At which pressure does the lattice parameter c of TaVO5 (Pm) reach 6.106 Å, within 0.030 Å? To answer this, we ran PBE calculations in CP2K. Keep in mind that results exist only at 0, 5, 10 and 15 GPa.

At 0 GPa, the first result is 6.579 Å.

So far the result is too high. We know that pressure usually shortens the lattice parameters, so the search moves to 5 GPa. That run gives 6.314 Å.

A straight line through the last two runs reaches the target at about 8.9 GPa. The nearest available setting is 10 GPa, which gives 6.126 Å.

It is within the tolerance, so the search is done after three runs.